## Matching a required shear modulus within crystals of space group Pm

The task in this entry is to find, among 10 crystals of space group Pm, one whose shear modulus is 53.68 GPa within 4.00 GPa. Each candidate is calculated separately with PET-MAD-S 1.6 in UPET 0.3.1. I list the volume per atom of each candidate as found in earlier calculations.

```
candidate     volume per atom (Å³)
Hf2Te3Se                    30.906
ZrNb3Si4                    15.769
Al3Ga3Au2Ir2                16.524
HfTi3Si2Ge2                 15.968
InBSbAs                     22.857
AlGa3In4SbN7                14.778
GaIn3Tl4C6                  17.782
Mg3In3SiGe                  22.731
ZnCdHg2S4                   24.156
TiNb5W2C4                   13.476
```

I choose candidates with the help of earlier results for crystals of space group Pm: in these, the volume per atom and the shear modulus mostly move in opposite directions, so a larger volume per atom points to a lower shear modulus.

A first calculation, for InBSbAs, gives a shear modulus of 31.54 GPa. The value falls short of the target. Next comes Al3Ga3Au2Ir2, with a smaller volume per atom of 16.524 Å³, and it gives 55.02 GPa. This crystal fits 53.68 GPa, and it ends the search after two runs.